## Finding the biaxial strain in the (110) plane that gives RbZnF3 (cubic perovskite) the band gap we want

I searched for the biaxial strain in the (110) plane at which the band gap of RbZnF3 (cubic perovskite) is 3.626 eV, give or take 0.006 eV, using PBEsol in FLEUR. Only -1, 0, +1 and +2 % are available as settings for these runs.

At 0 %, the first result was 3.742 eV.

Since the value was too high and a single run gives no direction, I tried +2 % next and got 3.626 eV. This lands close enough to the target of 3.626 eV, and the search ended after two runs.